**Finding the right share of Pd replaced by Rh for a chosen bulk modulus in Pd (fcc)**

We look for the share of Pd replaced by Rh that gives Pd (fcc) a bulk modulus of 275 GPa, within 3 GPa. Each run is a PET-OMAD-S calculation in UPET. Runs were possible at a fixed set of settings only. These were 0, 25, 50, 75 and 100 %.

A first calculation at 75 % gives 267 GPa. That is too low. One run does not show which way to go, so we try 50 %. It gives 246 GPa.

We went the wrong way. At 100 %, on the opposite side, the calculation gives 275 GPa. That is within the tolerance, and the search ends.